Here is a search problem. Which of these 13 crystals that contain carbon has a density of 9.0 g/cm³ to within 0.2 g/cm³? We answer it with SevenNet at the SevenNet-0 level, one candidate after another. The table below gives the mean atomic mass of each candidate, which is known beforehand.

| candidate | structure | mean atomic mass (u) |
|---|---|---|
| Hf2Ti2NbC4N | Imm2 | 60.8 |
| BaFeCO2 | P4/mmm | 47.4 |
| TaNb3C4 | Pm-3m | 63.5 |
| Cd2Co6CN | P4/mmm | 60.4 |
| Nb4BCS2 | P-3m1 | 57.3 |
| TiTaVC3 | I4mm | 52.6 |
| Ge3C | C2/m | 57.5 |
| NbSi6C7 | R3m | 24.7 |
| La6InCdC2 | P4/mmm | 108.5 |
| Zr2SeC | P6_3/mmc | 68.4 |
| HfTi2WC4 | C2/m | 63.3 |
| TaNbC2 | P4/mmm | 74.5 |
| ZnNi3C | Pm-3m | 50.7 |

To choose the next candidate, we use a trend from earlier results for crystals that contain carbon: where the mean atomic mass is higher, the density is mostly higher too.

1. Our first calculation is for HfTi2WC4, and it gives a density of 9.7 g/cm³.
2. That's above the target. Next is Nb4BCS2, whose mean atomic mass is lower at 57.3 u, and it gives 6.8 g/cm³.
3. Drawing a straight line through the last two points, we expect the target near a mean atomic mass of 61.9 u. The closest candidate left is Hf2Ti2NbC4N, at 60.8 u. Its result is 8.9 g/cm³.

That is close enough. Hf2Ti2NbC4N gives 8.9 g/cm³, and the target of 9.0 g/cm³ is met after three runs.